The question for ScGe2SbTe5 (P3m1) is which pressure gives a lattice parameter a of 4.06 Å within 0.01 Å. Runs with rev-vdW-DF2 in Quantum ESPRESSO 7.5 settle it. Runs are possible only at 0, 2, 4 and 6 GPa, so the answer is limited to these settings.

The search begins at 0 GPa, which gives 4.22 Å. Setting 2 GPa is tried next and gives 4.16 Å. The choice follows from the last result being too high, since pressure usually shortens the lattice parameters. From the last two runs, a linear estimate gives 5.3 GPa. At 6 GPa, the closest available setting, the result is 4.06 Å. That meets the target of 4.06 Å within the tolerance. The search ends after three runs.